A target volume per atom for LiCoF4 (P2_1/c) and the strain along [010] under uniaxial stress that yields it

This search concerns LiCoF4 (P2_1/c). We want its volume per atom to come to 11.29 Å³, within 0.01 Å³, by choosing the strain along [010] under uniaxial stress. Each setting is calculated with SevenNet-l3i5 in SevenNet. The runs are limited to -2, -1, 0, +1 and +2 %.

The first run is at 0 %. It gives 11.33 Å³. The last result was too high. The next step follows from the fact that stretching a crystal usually gives it more volume. We therefore try -1 %. The run gives 11.28 Å³. The value lies within the tolerance. We stop after two runs.